# ZnSnO3 (R3c): biaxial strain in the (11-20) plane needed for a given minimum direct gap

Looking for the biaxial strain in the (11-20) plane that gives ZnSnO3 (R3c) a minimum direct gap of 1.885 eV (within 0.020 eV). Using r2SCAN in the unnamed plane-wave code. The available settings are 0, +1, +2 and +3 %. Nothing in between can be run.

First run at 0 %: 1.999 eV.

The first run used the setting at one end of the range. Its value was too high. Only settings on one side are left, so +1 % is next. It gives 1.880 eV. Close enough to 1.885 eV. Search done after two runs.